The question addressed here is which of 11 crystals that contain lead has a Grüneisen parameter of 1.047, within 0.070. The Grüneisen parameter is calculated with PET-OMAD-S in UPET, one candidate at a time. The Debye temperature of each candidate is known from earlier calculations and is listed below.

| candidate | structure | elastic Debye temperature (K) |
|---|---|---|
| SrPb | Cmcm | 152.63 |
| Pb3Te2S | P-3m1 | 162.67 |
| CdPb2Te3 | P-3m1 | 153.65 |
| Na2CdPb | F-43m | 150.37 |
| CaPb | P4/mmm | 173.06 |
| LaSnPb2 | P4/mmm | 118.37 |
| Pb4SeS3 | Pm-3m | 197.26 |
| CaPbS2 | P4/mmm | 277.04 |
| SnPb | P4/mmm | 108.56 |
| PbAs2O6 | P-31m | 411.23 |
| Ni3Pb2S2 | R-3m | 212.51 |

The choice is guided by earlier results for crystals that contain lead, in which those with a higher Debye temperature mostly have a smaller Grüneisen parameter.

1. For Pb4SeS3, the first candidate, the calculated Grüneisen parameter is 2.712.
2. With the value too high, PbAs2O6 is chosen next for its higher Debye temperature of 411.23 K. Its result is 1.077.

This crystal is therefore the one sought, and the search ends.